The task is to pick, from 11 crystals that contain germanium, one with a band gap of 0.5 eV, allowing 0.1 eV either way. The band gap of each candidate is calculated with rVV10 in VASP, one at a time.

The table below lists the formation energy for each candidate, taken from earlier calculations.

```
candidate,structure,formation energy (eV/atom)
HfGeN2,R3m,-0.550
Sc2Ge2O5,P-3m1,-2.360
AlGe2SbTe5,P3m1,-0.154
InGe2SbSe5,P3m1,-0.319
Si4GeC3,P3m1,0.061
Hf2SiGeO8,I-4m2,-3.062
Cr2SiGeSe6,R3,-0.383
NbSi3Ge2C2,P3m1,0.209
GeBi2Te2Se2,R3m,-0.263
GeSe,NiAs type,-0.194
GeSb2Se4,R-3m,-0.048
```

To choose among the candidates, we relied on a trend seen in earlier results for crystals that contain germanium: a higher formation energy mostly goes with a smaller band gap. First we calculate AlGe2SbTe5, which gives 0.0 eV. That is too low. The next candidate should have a lower formation energy, so we choose HfGeN2, with -0.550 eV/atom, and obtain 0.5 eV. That matches the target of 0.5 eV, and so this crystal is the one sought. The search took two runs in total.